Our aim was to locate the share of Al replaced by Ga at which Al2O3 (C2/m) has a lattice parameter c of 5.722 Å, allowing a deviation of 0.009 Å, and we did this through a series of PBEsol calculations in VASP. Only the settings 0, 25, 50, 75 and 100 % were available for runs, and no values between them have been computed.

The search opened with a run at 25 %, which gave 5.685 Å. As the value fell short of the target and one point could not show the way, we added a run at 50 %, which returned 5.728 Å. That is close enough to the target of 5.722 Å, and no further runs were needed. The runs suggest, by interpolation, that the precise value of 5.722 Å would be obtained at around 46.5 %.